Screening of crystals that contain tantalum for a target density

Among 10 crystals that contain tantalum, which one reaches a density of 6.957 g/cm³ within 0.200 g/cm³? PBE+D3(BJ) calculations in GPAW 26.7.0 test one candidate at a time. For each candidate, the mean atomic mass is already available:

```
candidate,structure,mean atomic mass (u)
TaW3Te4Se4,Pmm2,130
TaMoI2N2,P-6m2,93
TaBiCl8,P2,67
TaNbW2S8,Pmm2,75
TaNb3Se8,P3m1,91
TaAlO4,P-6m2,45
TaSn2S6,P-3m1,68
TaW2MoSe8,P3m1,106
TaMoS4,Cm,68
TaSbC2,P6_3mc,82
```

Among crystals that contain tantalum, a higher mean atomic mass has mostly gone with a higher density in earlier results, and the search uses this as a guide. First comes TaW2MoSe8. Its density is 8.773 g/cm³. To lower the result, a crystal with a lower mean atomic mass is taken: TaSbC2 (82 u). Its result is 7.705 g/cm³. A linear estimate from the last two results points to a mean atomic mass of about 65 u. The closest remaining candidate is TaBiCl8, at 67 u, which gives 3.845 g/cm³. A straight line through the two latest results gives about 79 u for the mean atomic mass. The nearest candidate left, TaNbW2S8 at 75 u, gives 6.881 g/cm³. This is the crystal that was looked for, and the search stops here.